At which biaxial strain in the (0001) plane does the volume per atom of WMoN2 (P3m1) reach 9.85 Å³? A deviation of 0.02 Å³ is allowed. The runs use PET-OMat-S in UPET. The settings at which a calculation may be performed are restricted to -2.4, -1.6, -0.8 and 0 %.

The first result is 10.19 Å³. It comes from the run at 0 %. So far the result was too high. It is known that stretching a crystal usually gives it more volume. That pointed to -0.8 % as the next setting. The run gave 10.08 Å³. A straight line through the last two runs reaches the target at about -2.47 %. The nearest available setting is -2.4 %. It gives 9.85 Å³. This result is within the tolerance. In total the search used three runs.